The question for this part of the work was at what isotropic strain the volume per atom of KF (rock salt) comes to 19.84 Å³, within 0.10 Å³. We answered it with PBEsol calculations in the unnamed plane-wave code. Our runs are restricted to -3, -2.5, -2, -1.5, -1, -0.5, 0, +0.5, +1, +2 and +2.5 %, which means any answer must come from among these points.

Our starting point was 0 %, where the calculation gave 18.68 Å³. Since a stretched lattice has more volume per atom, and the value found so far was too low, the search shifted to +0.5 %, where the result was 18.96 Å³.

A straight line through the last two runs reaches the target at about +2.07 %. The nearest available setting is +2 %, and the run there gave 19.82 Å³. This lies within the tolerance, so the search ended here after three runs.